The question here is at which strain along [0001] under uniaxial stress the mean nearest-neighbour distance of SiGe6Sn (P3m1) reaches 2.484 Å, within 0.001 Å. I answered it with GFN1-xTB calculations in tblite. I should say that runs are possible at -1.5, 0, +1.5 and +3 % and at nothing in between.

Starting at 0 %, the result was 2.497 Å.

Up to now the value is too high. It is known that stretching a crystal usually moves its atoms apart. Following that, the search moves on to −1.5 %, where the result is 2.484 Å.

With 2.484 Å at −1.5 %, the target is met. In all, this took two runs.